Searching crystals that contain oxygen for a wanted bulk modulus

Problem: which of 10 crystals that contain oxygen has a bulk modulus of 103.84 GPa, to within 3.00 GPa? We calculate the bulk modulus with MACE-MPA-0 in MACE 0.3.16, one candidate at a time. The formation energy of every candidate is already known from previous calculations. The values are collected here:

| candidate | structure | formation energy (eV/atom) |
|---|---|---|
| LaY2ScO6 | R3 | −3.63 |
| NaSn2BiO6 | R3 | −1.69 |
| Ca2SiCO6 | R32 | −2.63 |
| Cu2GeO2 | C2/c | −0.77 |
| LiNbAgBiO6 | R3 | −1.63 |
| Zn2CdCuO4 | Pm | −1.16 |
| TaCuO3 | R-3c | −2.14 |
| Y2SiGeO7 | Cm | −3.08 |
| MgZrHfO5 | Amm2 | −3.40 |
| Ta2Ge2O7 | Fd-3m | −2.28 |

Earlier results for crystals that contain oxygen show that those with a higher formation energy mostly have a lower bulk modulus. We use this to decide which candidate to try next. The first candidate is Ca2SiCO6, and its bulk modulus comes out as 65.15 GPa. The result is below target, so MgZrHfO5, with a lower formation energy of −3.40 eV/atom, is next. It gives 129.33 GPa. A linear estimate from the last two points suggests a formation energy near −3.09 eV/atom. The closest remaining candidate is Y2SiGeO7, at −3.08 eV/atom, which gives 126.90 GPa. At this point the search has to stop. We were aiming for 103.84 GPa, and the rule we followed, together with what the calculations gave, narrows the formation energy to between −3.08 eV/atom and −2.63 eV/atom. No untried candidate sits in that interval. Of all three runs, the one for Y2SiGeO7 came nearest, at 126.90 GPa.